Candidates among crystals of space group Fm-3m that contain fluorine with a prescribed density

Among 11 crystals of space group Fm-3m that contain fluorine, one with a density of 4.300 g/cm³, within 0.070 g/cm³, was searched for by calculating candidates one by one with r2SCAN in VASP 6.6.1. The mean atomic mass of each candidate is already known and listed below.

| candidate | mean atomic mass (u) |
|---|---|
| Rb2NaAlF6 | 33.49 |
| ZrVF6 | 32.02 |
| BiF3 | 66.49 |
| Cs2NaAgF6 | 51.07 |
| ZrTaF6 | 48.27 |
| Cs2NaAlF6 | 42.98 |
| K2NaAlF6 | 24.22 |
| TiVF6 | 26.60 |
| Cs2KCrF6 | 47.09 |
| RbK2BiF6 | 48.66 |
| Rb2KScF6 | 36.90 |

For crystals of space group Fm-3m that contain fluorine, earlier results indicate that the density is mostly higher where the mean atomic mass is higher. This served as a guide in the search. We began with BiF3, whose density comes out as 9.495 g/cm³. Next, ZrVF6 was chosen for its lower mean atomic mass of 32.02 u, since the previous value was too high. It yields 3.147 g/cm³. From the last two results, a straight line meets the target at a mean atomic mass of roughly 38.28 u. Among those left, Rb2KScF6 is nearest with 36.90 u, and its result is 3.330 g/cm³. The result falls short of the target. Moving to a higher mean atomic mass, we calculated Cs2KCrF6 (47.09 u) and obtained 4.306 g/cm³. This crystal is therefore the one sought, and the search ended after four runs.